Setting the minimum direct gap of GaInS2 (single layer) by biaxial strain in its plane

At what biaxial strain in its plane does the minimum direct gap of GaInS2 (single layer) come to 3.328 eV, to within 0.020 eV? I looked for it with HSE06, run in VASP. The structures were not relaxed with the method used here. That step was done with PBEsol. At the moment the only settings I can compute are -1, -0.5, 0, +0.5 and +1 %.

At -1 %, the first result is 3.436 eV. Since the first run already used a setting at the end of the range, there was nowhere to go but back. Its value had been too high. I moved to 0 %. That run gives 3.197 eV. Drawing a straight line through the last two points puts the target near -0.55 %. The nearest setting I can use is -0.5 %. It gives 3.315 eV. This is close enough to 3.328 eV. The search ends after three runs.